Problem: which of 11 films with (110) faces that contain copper has a work function of 5.12 eV, within 0.04 eV? I calculate the work function with PBEsol in VASP 6.6.1, one candidate at a time.

Earlier calculations give the mean nearest-neighbour distance of each candidate, as listed below.

```json
[
  {"candidate": "CuAu(110)", "crystal structure": "P4/mmm", "film": "6.0 Å", "mean nearest-neighbour distance (Å)": 2.643},
  {"candidate": "Ti4CuAg(110)", "crystal structure": "P4/mmm", "film": "6.2 Å", "mean nearest-neighbour distance (Å)": 2.663},
  {"candidate": "Al7Cu(110)", "crystal structure": "Pmmm", "film": "9.1 Å", "mean nearest-neighbour distance (Å)": 2.709},
  {"candidate": "ZnCu(110)", "crystal structure": "CsCl type", "film": "6.2 Å", "mean nearest-neighbour distance (Å)": 2.502},
  {"candidate": "CoNi2Cu(110)", "crystal structure": "Pmm2", "film": "4.0 Å", "mean nearest-neighbour distance (Å)": 2.365},
  {"candidate": "AlCu2Ag2(110)", "crystal structure": "I4mm", "film": "6.3 Å", "mean nearest-neighbour distance (Å)": 2.530},
  {"candidate": "CuTe(110)", "crystal structure": "rock salt", "film": "9.5 Å", "mean nearest-neighbour distance (Å)": 2.619},
  {"candidate": "LiInCuAu(110)", "crystal structure": "F-43m", "film": "4.4 Å", "mean nearest-neighbour distance (Å)": 2.651},
  {"candidate": "Al2CuRu(110)", "crystal structure": "P4/mmm", "film": "8.6 Å", "mean nearest-neighbour distance (Å)": 2.533},
  {"candidate": "Ni2Cu5Au3(110)", "crystal structure": "–", "film": "10 Å, Ni at the surface", "mean nearest-neighbour distance (Å)": 2.518},
  {"candidate": "Zn3Ni2Cu(110)", "crystal structure": "P4/mmm", "film": "3.8 Å", "mean nearest-neighbour distance (Å)": 2.430}
]
```

Among films with (110) faces that contain copper, a larger mean nearest-neighbour distance has mostly gone with a smaller work function in earlier results, and this guides my choice. I start with LiInCuAu(110), whose work function comes out as 3.79 eV. The value is too low, so the next candidate is CoNi2Cu(110), with a smaller mean nearest-neighbour distance of 2.365 Å. It yields 5.12 eV. This crystal is the answer, and I need no further candidates.